Finding the strain along [100] under uniaxial stress that gives Ge7SnSe8 (Cm) its target volume per atom

The question for Ge7SnSe8 (Cm) is at which strain along [100] under uniaxial stress its volume per atom reaches 24.00 Å³, within 0.02 Å³. We answer it with rev-vdW-DF2 calculations in VASP. Keep in mind that the calculations can only be done at -1, 0, +1 and +2 %.

Starting point: −1 %, which gives 23.91 Å³. So far the result is too low. We know that stretching a crystal usually gives it more volume, so that points to +1 % as the next setting. It gives 24.11 Å³. A linear estimate from the last two points puts the target near −0.1 %, so we run the closest setting, 0 %, and get 24.01 Å³. The search ends here, since this is within the tolerance. Total: three runs.